The lattice parameter b of TiPtTe4 (P2/m) depends on the pressure. Runs with PBE+D3(BJ) in VASP are used to find where it comes to 3.8275 Å, within 0.0050 Å. Runs can only be done at 0, 2, 4 and 6 GPa. Nothing in between is available.

We start at 0 GPa and obtain 3.9180 Å. So far the result is too high. It is known that pressure usually shortens the lattice parameters. This points to 4 GPa as the next setting, and it gives 3.8514 Å. A straight line through the last two runs reaches the target at about 5.4 GPa. The nearest available setting is 6 GPa, which gives 3.8252 Å. This lies within the tolerance, and the search ends.